The question addressed here is which biaxial strain in the (001) plane yields a mean nearest-neighbour distance of 2.785 Å for In2Pt (antifluorite), within 0.002 Å. It is answered by PBEsol calculations in SIESTA. Only the settings -2, -1, 0, +1 and +2 % could be sampled in the runs.

A first run at 0 % gives 2.772 Å. Because stretching a crystal usually moves its atoms apart, and the current value is too low, the search was moved to +2 %. There, 2.789 Å was obtained. As the results at 0 % and +2 % lie on opposite sides of the target, +1 % is tried next, yielding 2.780 Å. The target of 2.785 Å lies between the results for +1 % and +2 %, which are neighbouring settings, but neither result is within the tolerance. The closest is +2 %, with 2.789 Å. Linear interpolation between the two results reaches the target at about +1.6 %.